This part of the work searches over biaxial strain in the (010) plane for Si2GeSnO8 (Pm) until its in-plane stress matches 8.51 GPa to within 0.90 GPa, using rigid-ion Morse calculations in LAMMPS. Only -2, -1, +1 and +2 % are open to us as settings for the runs.

Starting from -2 %, we get -10.23 GPa.

Our current value is too low, and more stretching needs more tensile stress. That tells us which side to search, so the next setting was -1 %, giving -4.89 GPa.

Since the last step was in the right direction but too short, we pushed on to +1 %, which gives 4.32 GPa.

A linear estimate from the last two runs points to about +1.9 %. The nearest available setting is +2 %, and it gives 8.03 GPa.

That result falls inside the tolerance, which completes the search.

The runs above are summed up in the table that follows, in the order we ran them.

\begin{tabular}{lr}
\hline
strain (\%) & in-plane stress (GPa) \\
\hline
-2 & -10.23 \\
-1 & -4.89 \\
1 & 4.32 \\
2 & 8.03 \\
\hline
\end{tabular}